Search over biaxial strain in the (11-20) plane for a given volume per atom of Al3Ga2InN6 (P3m1)

For Al3Ga2InN6 (P3m1), the biaxial strain in the (11-20) plane is varied until the volume per atom is within 0.02 Å³ of 11.43 Å³. The runs use PBEsol in VASP. Results can be obtained for -2.4, -1.6, -0.8 and 0 %, and for no setting in between or beyond.

Starting at 0 %, the result is 11.55 Å³. The value so far is too high. Since stretching a crystal usually gives it more volume, the next setting is -1.6 %, which gives 11.32 Å³.

The last two runs define a straight line that meets the target at about -0.83 %. Running at the nearest available setting, -0.8 %, gives 11.43 Å³. The value falls inside the tolerance, which ends the search.

All runs are summarised below in order of execution.

```
strain (%)  volume per atom (Å³)
0                          11.55
-1.6                       11.32
-0.8                       11.43
```